The runs below search 11 crystals that contain phosphorus for one with a minimum direct gap of 1.248 eV, within 0.090 eV. Candidates are taken in turn, and each is calculated with r2SCAN+D4 in VASP. The crystal structures used here had already been relaxed with PBEsol before these calculations were run.

For every candidate, the mean atomic mass is known in advance and is listed in the following table.

| candidate | mean atomic mass (u) |
|---|---|
| AlGa2P3 (I-4m2) | 43.2 |
| Al2AsP (R3m) | 40.0 |
| CaIn2P2 (P6_3/mmc) | 66.3 |
| Al2Ga2AsP3 (Pm) | 45.2 |
| Al5As4P (I-4) | 46.6 |
| Al2SbP (R3m) | 51.7 |
| Al4AsP3 (R3m) | 34.5 |
| BPO4 (I-4) | 17.6 |
| Ga2AsP (R3m) | 61.3 |
| LiBePS4 (I-4) | 25.0 |
| AlInAsP (Pmm2) | 61.9 |

In earlier results for crystals that contain phosphorus, a smaller minimum direct gap mostly appears together with a higher mean atomic mass, and the search used this relation to decide which candidates to calculate.

1. The first candidate is LiBePS4, which gives 3.340 eV.
2. That result is too high, so the next candidate is a crystal with a higher mean atomic mass: Al2AsP, whose mean atomic mass is 40.0 u. It gives 2.577 eV.
3. A linear estimate from the last two results suggests a mean atomic mass of about 66.1 u. Among the crystals not yet calculated, CaIn2P2 is the closest, at 66.3 u, and its result is 1.196 eV.

This crystal is therefore the one the search was looking for, found after three runs.